Among 12 crystals of three elements, we look for a density of 6.6 g/cm³ within 0.2 g/cm³. Candidates are run one after another with r2SCAN+rVV10 in VASP. Known values of mean atomic mass for all candidates:

```json
[
  {"candidate": "LaPbBi2", "structure": "P4/mmm", "mean atomic mass (u)": 191.0},
  {"candidate": "CrWO6", "structure": "Amm2", "mean atomic mass (u)": 41.5},
  {"candidate": "AlB5P6", "structure": "Amm2", "mean atomic mass (u)": 22.2},
  {"candidate": "In5Sb2P3", "structure": "Cm", "mean atomic mass (u)": 91.1},
  {"candidate": "SnPS3", "structure": "R-3", "mean atomic mass (u)": 49.2},
  {"candidate": "GdAlO3", "structure": "P3m1", "mean atomic mass (u)": 46.4},
  {"candidate": "La3InO", "structure": "Pm-3m", "mean atomic mass (u)": 109.5},
  {"candidate": "RbOs2C6", "structure": "Fd-3m", "mean atomic mass (u)": 59.8},
  {"candidate": "HgPbTe2", "structure": "P-4m2", "mean atomic mass (u)": 165.7},
  {"candidate": "La2GeI2", "structure": "R-3m", "mean atomic mass (u)": 120.8},
  {"candidate": "HfTiGe", "structure": "P4/nmm", "mean atomic mass (u)": 99.7},
  {"candidate": "Ti3AsO2", "structure": "P-3m1", "mean atomic mass (u)": 41.8}
]
```

For crystals of three elements, earlier results mostly pair a higher mean atomic mass with a higher density. Candidates are picked with this in mind.

Starting from CrWO6, the calculated density is 5.1 g/cm³. Since the result falls short, the next pick has a higher mean atomic mass: In5Sb2P3 at 91.1 u, yielding 5.2 g/cm³. The value lies below the target. Next is La2GeI2, whose mean atomic mass of 120.8 u is higher, and it gives 5.3 g/cm³. Below target, so we choose a higher mean atomic mass. HgPbTe2 (165.7 u) gives 6.7 g/cm³. The search is therefore over: this crystal meets 6.6 g/cm³.